Selection of a crystal from point defects in crystals that contain zinc by its maximum gap near the Fermi level

The question is which of 12 point defects in crystals that contain zinc has a maximum gap near the Fermi level of 1.19 eV, within 0.10 eV. The maximum gap near the Fermi level is calculated with PBE in Quantum ESPRESSO 7.5, one candidate at a time.

For each candidate, the change in volume per atom was calculated earlier. The table below collects these values.

```
candidate  crystal structure                      defect  change in volume (%)
MgZn2CdO4                 Pm                     6.25% F                  1.60
ZnCO3                   R-3c  Sb-doped, cell of 40 atoms                  5.83
ZnTe             zinc blende  Li-doped, cell of 32 atoms                 -0.13
Zn2SeS                  P3m1                      25% Li                  0.67
ZnAl4CdO8              F-43m                      25% Ge                  5.26
Mg4ZnO5                 C2/m  Cl-doped, cell of 30 atoms                  7.34
ZnAlInO4                 R3m  Sn-doped, cell of 28 atoms                  4.82
MgZn2O3                   Cm  Ni-doped, cell of 36 atoms                 -0.12
Zn3CdO4                  R3m  Li-doped, cell of 32 atoms                 -1.08
MgZnO2                 P-6m2   N-doped, cell of 32 atoms                  0.24
MgZn5O6                 P3m1  Cu-doped, cell of 36 atoms                 -0.14
ZnS                 wurtzite  Se-doped, cell of 36 atoms                  0.88
```

Guide for the search: earlier results for point defects in crystals that contain zinc. In these, the maximum gap near the Fermi level is mostly larger where the change in volume per atom is larger.

Run 1: MgZn2CdO4 with 6.25% F. Result: 0.61 eV. The result falls short. The search moves to a larger change in volume per atom. The candidate is Sn-doped ZnAlInO4, at 4.82 %. The result is 1.20 eV. The condition is fulfilled by this crystal. No further candidates are examined.